# Search among crystals of four elements for a given mean nearest-neighbour distance

Among 10 crystals of four elements, the search is for one with a mean nearest-neighbour distance of 2.3159 Å within 0.0300 Å, using PBEsol calculations in VASP 6.6.1, one candidate at a time.

For every candidate, the known mean atomic mass is given in the following table.

\begin{tabular}{lrr}
\hline
candidate & structure & mean atomic mass (u) \\
\hline
Ba3SrRu2O9 & P-3m1 & 56.38 \\
HfInFeCo & F-43m & 102.02 \\
La2MnNiO6 & Fm-3m & 48.74 \\
In4AsPN2 & P-42m & 74.15 \\
GaInB2N4 & P4/mmm & 32.77 \\
K2NbSbO6 & Pmm2 & 38.89 \\
LiCo2AuO4 & C2/m & 48.22 \\
Ta3NbN4O4 & P1 & 62.98 \\
HfTaWC3 & P3m1 & 96.55 \\
TiAlCuPt & P4mm & 83.37 \\
\hline
\end{tabular}

The choice draws on earlier results for crystals of four elements: those with a higher mean atomic mass mostly show a larger mean nearest-neighbour distance.

1. The search opens with GaInB2N4, which gives 1.8250 Å.
2. The value lies below the target, so the search turns to a higher mean atomic mass and takes In4AsPN2, at 74.15 u. This gives 2.3098 Å.

Thus the crystal being looked for is found after two runs.